We screen 14 crystals that contain indium for a density of 12.525 g/cm³, allowing 0.200 g/cm³, with sequential PET-OMAD-S calculations in UPET 0.3.1.

For every candidate, the mean atomic mass is already known and appears in the table below.

```
candidate       structure  mean atomic mass (u)
In2SiS                R3m                    72
Al2InBSb4            P3m1                    83
In2HgTe4            I-42m                   134
InAg                P-3m1                   111
Al2InAs3             P3m1                    66
In7SbAs5P             R3m                    95
InAgSe2            I4/mcm                    95
Li2InSn           Heusler                    62
InCuTe2              C2/m                   108
InTlPt       half-Heusler                   171
LaIn2                Imma                   123
InP             NiAs type                    73
AlIn3Sb2As2            Pm                    96
In4Ag3Au2Sn          Amm2                   130
```

Earlier results for crystals that contain indium show that those with a higher mean atomic mass mostly have a higher density, and this guides the choice of candidates.

The search begins with In2SiS, which yields 4.432 g/cm³. The result lies below the target, which points to In2HgTe4 with its higher mean atomic mass of 134 u. It yields 6.541 g/cm³. Since the result is too low, the next candidate has a higher mean atomic mass. InTlPt (171 u) gives 12.644 g/cm³. This makes it the crystal sought, and the search stops here.